Share of Bi replaced by As required for a given lattice parameter a of BaMg2Bi2 (P-3m1)

The aim is to find the share of Bi replaced by As at which the lattice parameter a of BaMg2Bi2 (P-3m1) reaches 8.2417 Å, within 0.0300 Å. This is determined with PBEsol calculations in ABINIT 10.8.3. Runs are available at 0, 25, 50, 75 and 100 % and at no intermediate or further settings.

The first calculation is done at 50 % and gives 8.0910 Å.
Too low a value was obtained. With only one run the direction is unknown, so a second one is done at 75 %. It gives 7.9093 Å.
Drawing a straight line through the last two points puts the target near 29 %. The run at 25 %, the nearest available setting, gives 8.2448 Å.
This is sufficiently close to the target of 8.2417 Å, so the search ends after three runs.